At which biaxial strain in the (111) plane does the mean nearest-neighbour distance of SiGe3C4 (P-43m) come to 1.9706 Å, within 0.0020 Å? The question is addressed by calculations with GFN1-xTB, carried out in tblite 0.8.0. Because the runs were restricted to -3, -1.5, 0, +1.5 and +3 %, intermediate settings are not considered here.

Starting at +1.5 %, the calculation returns 1.9642 Å. It is known that stretching a crystal usually moves its atoms apart. With the current value too low, the search therefore continues at +3 %, where the result is 1.9710 Å. With this value inside the tolerance, no further runs are needed. An interpolation between the calculated points places exactly 1.9706 Å at about +2.91 %.